At which pressure does the electronic permittivity of LiNbS2 (P6_3/mmc) reach 12.15, give or take 0.01? Calculations with PBE in Quantum ESPRESSO 7.5 can answer that. The choice is limited to the settings that can actually be calculated, namely 0, 2, 4 and 8 GPa.

The first run, at 0 GPa, gives 12.03. The opening run sat at one end of the range of settings, and its value was too low. With only one direction left to explore, we move to 2 GPa, which produces 12.08.

The linear estimate from the last two runs is about 4.8 GPa. The nearest setting to that is 4 GPa, and the run there gives 12.15. This is close enough to the target of 12.15, and the search stops.

The following table gathers the runs from start to finish, in the order they were made.

```json
[
  {"pressure (GPa)": 0, "electronic relative permittivity": 12.03},
  {"pressure (GPa)": 2, "electronic relative permittivity": 12.08},
  {"pressure (GPa)": 4, "electronic relative permittivity": 12.15}
]
```